Matching a specified Fermi velocity among crystals of space group P3m1

Using VASP 6.6.1 and r2SCAN, the Fermi velocity is calculated for candidates from a set of 11 crystals of space group P3m1, one at a time, until a value within 0.090 ×10⁵ m/s of 2.388 ×10⁵ m/s is found. Atomic positions and cell parameters were taken from a preceding LDA relaxation.

For guidance, the previously known mean atomic mass of each candidate is listed.

| candidate | mean atomic mass (u) |
|---|---|
| BaSiCO | 48 |
| ZrNbN2 | 53 |
| CdSiSb2 | 96 |
| HfNbN2 | 75 |
| SrSiCO | 36 |
| CdSiAs2 | 73 |
| CdSiP2 | 51 |
| CdSiBi2 | 140 |
| HfMoAsC | 90 |
| EuSiCO | 52 |
| HfMoCN | 75 |

For crystals of space group P3m1, earlier results indicate that mean atomic mass and Fermi velocity mostly rise together: a higher mean atomic mass goes with a higher Fermi velocity. This relation is used to select candidates.

Candidate 1: HfMoCN. Calculated Fermi velocity: 3.707 ×10⁵ m/s. Since the value exceeds the target, the search moves to a lower mean atomic mass. SrSiCO, at 36 u, gives 1.529 ×10⁵ m/s. Assuming a linear relation between the last two points gives 51 u. The remaining candidate closest to this in mean atomic mass is CdSiP2 (51 u). Its value is 3.676 ×10⁵ m/s. A straight line through the last two results puts the target at a mean atomic mass of about 42 u. Of the remaining candidates, BaSiCO (48 u) comes nearest. It gives 2.445 ×10⁵ m/s. The result agrees with the target of 2.388 ×10⁵ m/s within the tolerance. This crystal is therefore the one sought, found after four runs.